The aim was to find which of 11 crystals that contain arsenic has a minimum direct gap of 1.443 eV to within 0.070 eV. Candidates were calculated one after another with VASP 6.6.1 at the PBE level. The crystal structures had been relaxed beforehand with LDA. Values of the mean atomic mass, available for all candidates beforehand, are collected below.

```
candidate  structure  mean atomic mass (u)
Cs2YAsSe       P-6m2                 101.7
LiAsO3           R-3                  26.0
B6AsP2N3        P31m                  20.3
PdAs2           C2/c                  85.4
In2AsP          P3m1                  83.9
AlBAs2           R3m                  46.9
Ga3AsP2        I-4m2                  57.7
GaAlAs2           Cm                  61.6
AlGaSbAs        P3m1                  73.3
InAsO4          Cmcm                  42.3
Al2AsP          P3m1                  40.0
```

Among crystals that contain arsenic, a higher mean atomic mass has been found in earlier results to go mostly with a smaller minimum direct gap, and the selection was guided accordingly.

The search was started with GaAlAs2, giving 1.061 eV. A crystal with a lower mean atomic mass was required, since the result was too low. For Ga3AsP2, with 57.7 u, the calculation yielded 1.457 eV. Agreement within the tolerance was thereby obtained, and the search among the crystals was ended after two runs.